Out of 15 crystals of space group I-42m, which one has an effective electron mass of 0.31 mₑ, within 0.04 mₑ? We calculate effective electron mass one candidate at a time with LDA in VASP. Let's start from what we have: the band gap of every candidate, known from earlier calculations.

```
candidate   band gap (eV)
Mn2SiO4             0.790
NaAg2SbS4           0.513
NaAg2AsS4           0.759
Cs2RbTaO8           3.402
ZnCu2SiSe4          0.427
Zn2SiO4             2.720
CsRb2TaO8           3.370
Al2Ga2PN3           0.682
ZnCu2SiS4           1.329
Zn2AlAgS4           1.856
MgCd2HgSe4          0.570
SrLi2GeS4           1.876
Mg2GaAgTe4          1.200
NaAg2PS4            1.493
ScAl2BiO6           2.688
```

In crystals of space group I-42m, the trend from earlier results is that the effective electron mass is mostly larger where the band gap is larger. We'll let that guide the choice.

Starting with ZnCu2SiSe4, the result is 0.07 mₑ.

This is too low. A crystal with a larger band gap is next. This is Mg2GaAgTe4, with a band gap of 1.200 eV. It gives 0.12 mₑ.

Too low. Next is Zn2AlAgS4, whose band gap is larger at 1.856 eV, and it gives 0.19 mₑ.

A linear estimate from the last two runs points to a band gap of around 2.981 eV. So next is Zn2SiO4, at 2.720 eV, and the result is 0.36 mₑ.

A straight line through the last two results puts the target at a band gap of about 2.466 eV. The closest remaining candidate is ScAl2BiO6, at 2.688 eV, and it gives 0.30 mₑ.

This one meets the target of 0.31 mₑ within the tolerance, which makes it the crystal we were after.